For Mg2CuO3 (Immm), we want the strain along [010] under uniaxial stress that gives a volume per atom of 9.649 Å³ within 0.004 Å³. Calculations with MACE-MPA-0 in MACE 0.3.16 settle this. Only the settings -1.6, -0.8, 0, +0.8 and +1.6 % are available for runs.

Starting at 0 %, we get 9.629 Å³. Because stretching a crystal usually gives it more volume, a value that is too low calls for +1.6 % next. This run gives 9.675 Å³.

A linear estimate from the last two runs puts the target near +0.70 %. We run at +0.8 %, the closest setting available, and get 9.651 Å³. This is within the tolerance, so the search ends here.